Using VASP and PBEsol, the Young's modulus of 10 crystals of space group Imm2 is calculated one candidate at a time until a value of 109.8 GPa within 3.0 GPa is found.

Values of volume per atom from earlier calculations are available for all candidates. They are given below.

| candidate | volume per atom (Å³) |
|---|---|
| Si9Sn | 21.242 |
| Al4GaAs5 | 22.884 |
| Si9Ge | 20.298 |
| MgCdHgTe3 | 34.071 |
| AlGa4As4P | 22.195 |
| AlGaInAs3 | 24.507 |
| BaSc2TiO6 | 12.569 |
| In5P3N2 | 20.848 |
| VMoN2 | 9.162 |
| Si9Pb | 21.518 |

Among crystals of space group Imm2, a larger volume per atom has mostly gone with a lower Young's modulus in earlier results. The choice of candidate is guided by this.

The search starts with Si9Pb, which gives 123.1 GPa. As the last value lies above the target, AlGa4As4P, with a larger volume per atom of 22.195 Å³, follows. It yields 110.0 GPa. The crystal sought is thereby found, and no further candidates are examined.